Calculations with PBEsol in VASP are used to find the share of As replaced by Sb at which the lattice parameter a of AlIn3As4 (P-43m) comes to 6.3194 Å, within 0.0200 Å. For this question, results can be obtained at 0, 25, 50, 75 and 100 % only.

A first run was made at 25 %, giving 6.0958 Å.

As the value is too low and the direction could not yet be judged, a second run was carried out at 50 %. A value of 6.2092 Å was obtained.

Drawing a straight line through the last two results gives about 74 % for the target. At 75 %, the nearest setting available, 6.3188 Å was found.

As the target is reached within the tolerance, the search is stopped. Three runs were made in all.